## Biaxial strain in the (100) plane as a control on the volume per atom of Ga2In4AsP5 (Pm)

I sought the biaxial strain in the (100) plane at which the volume per atom of Ga2In4AsP5 (Pm) comes to 24.11 Å³ with a tolerance of 0.04 Å³, running PET-OMAD-S calculations in UPET at several settings. The available data are limited to the settings -2, -1, 0, +1 and +2 %.

The first run, at −1 %, gives 23.75 Å³. The value so far is too low. Since stretching a crystal usually gives it more volume, I move to +1 %, which gives 24.19 Å³. The target thus lies between the results at −1 % and +1 %, so I tried 0 %, which lies between them. It gives 23.98 Å³. No setting meets the tolerance. The target of 24.11 Å³ lies between the results for 0 % and +1 %, two neighbouring settings, but neither comes close enough. The nearer of the two is +1 %, with 24.19 Å³, and a straight line between the two results reaches the target at about +0.6 %.